# Search over biaxial strain in the (001) plane for the target volume per atom of ZrO2 (P4_2/nmc)

At what biaxial strain in the (001) plane does the volume per atom of ZrO2 (P4_2/nmc) reach 11.100 Å³, within 0.030 Å³? Calculations with PBEsol in VASP were used to find out. Calculations are available only at the following settings: 0, +1.2, +2.4 and +3.6 %.

The search begins at +3.6 %, which gives 11.766 Å³. The value so far is too high. Since stretching a crystal usually gives it more volume, the next setting to try is +1.2 %, which gives 11.313 Å³. From the last two runs, a linear estimate places the target at about +0.1 %. At 0 %, the closest available setting, the result is 11.099 Å³. That is close enough to the target of 11.100 Å³, and the search ends.